**Finding the pressure that gives CoRuSi4 (R-3m) a target mean nearest-neighbour distance**

At which pressure does the mean nearest-neighbour distance of CoRuSi4 (R-3m) reach 2.3020 Å, within 0.0010 Å? We answer this with a series of PBEsol calculations in VASP. Because the runs could be performed only at 0, 2.5, 5 and 7.5 GPa, the search for the wanted value is restricted to these settings.

The first run, at 7.5 GPa, gives 2.2747 Å.

The value so far was too low. Because pressure usually brings the atoms closer together, the next run used 2.5 GPa, which gave 2.2927 Å.

From the last two runs, a linear estimate puts the target at roughly -0.1 GPa. At 0 GPa, the closest setting available, the result is 2.3026 Å.

This meets the target of 2.3020 Å within the tolerance, and the search stops.

All of these runs are collected in the following table in the order in which they were carried out.

| pressure (GPa) | mean nearest-neighbour distance (Å) |
|---|---|
| 7.5 | 2.2747 |
| 2.5 | 2.2927 |
| 0 | 2.3026 |